The question addressed here is at which biaxial strain in the (0001) plane the volume per atom of YSc4N5 (R-3m) comes to 11.5 Å³, allowing a deviation of 0.1 Å³. Calculations with PET-OMAD-S, run in UPET 0.3.1, are used to answer it. The settings available for runs are -4.5, -3, -1.5 and 0 %, and each run uses exactly one of them.

The search begins at 0 %, where the result is 11.8 Å³. The result up to here was too high. Given that stretching a crystal usually gives it more volume, the appropriate next setting was -1.5 %, and it gave 11.5 Å³. This meets the target of 11.5 Å³ within the tolerance, and the search stopped after two runs in total.